Volume per atom among crystals that contain titanium

The candidates are 12 crystals that contain titanium. The goal is a volume per atom of 17.6 Å³, within 0.2 Å³. We calculate the volume per atom of one candidate after another, with PBEsol in Quantum ESPRESSO 7.5. Each candidate's mean atomic mass is known in advance. It is given below.

```
candidate           mean atomic mass (u)
Sr2TiMoO6 (P4/mmm)                    42
TiAl6W (Cmmm)                         49
HfTi2VO8 (Imm2)                       38
Ti2CoRuSb2 (R3m)                      83
TiCr3Mo4N8 (P3m1)                     44
NaLaTi2O6 (P4/mmm)                    35
Ti3Co3Si2Ge (P-6)                     50
Ti2AlCu (Pmmm)                        47
Ti4Si3Ge (P2/m)                       44
ZrTiMoC (P-6m2)                       62
Ti2W5 (Fmmm)                         145
KLaTi2O6 (P4/mmm)                     37
```

Among crystals that contain titanium, earlier results link mean atomic mass and volume per atom. A higher mean atomic mass mostly means a larger volume per atom. We pick candidates on that basis. Start with KLaTi2O6. The result is 11.8 Å³. Below the target. The next candidate, Ti2CoRuSb2, has a higher mean atomic mass of 83 u. It gives 17.6 Å³. This crystal fits. The search stops here.